Calculations with PBEsol, run in Quantum ESPRESSO 7.5, can tell us at which biaxial strain in the (001) plane the volume per atom of CdTe (zinc blende) comes to 34.471 Å³, within a tolerance of 0.020 Å³. It helps to keep in mind that the calculations cover just -0.5, 0, +0.5 and +1 %, and nothing beyond these settings.

The search opens at 0 %, with a result of 34.351 Å³.

It is known that stretching a crystal usually gives it more volume. Because the result obtained so far is too low, the next run uses +1 %, and it yields 34.566 Å³.

A linear estimate from the last two runs puts the target near +0.56 %. The nearest setting we can use is +0.5 %, and it yields 34.461 Å³.

The target of 34.471 Å³ has now been reached closely enough, and the search finishes after three runs.